# Screening crystals that contain aluminium for a chosen electronic permittivity

Let's find a crystal among 12 crystals that contain aluminium whose electronic permittivity is 3.0, within 0.2. We run Quantum ESPRESSO 7.5 with LDA on one candidate at a time. We took the structures as relaxed with PBEsol and did not relax them again. Here is the band gap for each candidate, known from earlier calculations:

| candidate | band gap (eV) |
|---|---|
| Al2O3 (R3m) | 4.1 |
| AlBN2 (Pmc2_1) | 4.0 |
| Cs3AlF6 (Fm-3m) | 6.3 |
| AlBPN (R3m) | 0.7 |
| Al2GaInN4 (P-42m) | 2.0 |
| AlAsO4 (I-4) | 4.3 |
| ScAl2InN4 (P3m1) | 1.7 |
| LiAlO2 (R-3m) | 6.4 |
| AlP (zinc blende) | 1.5 |
| ScAlGa2N4 (P-42m) | 2.6 |
| AlN (NiAs type) | 4.8 |
| Ga3AlN4 (P-43m) | 2.4 |

We can use a trend from earlier results: among crystals that contain aluminium, when the band gap goes up, the electronic permittivity mostly goes down. So when the electronic permittivity should be lower, we pick a candidate whose band gap is larger.

We begin with Ga3AlN4. The calculation gives 5.5. The result exceeds the target, so a larger band gap is needed. AlN has 4.8 eV and gives 5.2. The result exceeds the target. The next choice, LiAlO2, has a larger band gap of 6.4 eV and gives 3.1. That matches the target of 3.0, and we can stop after three runs.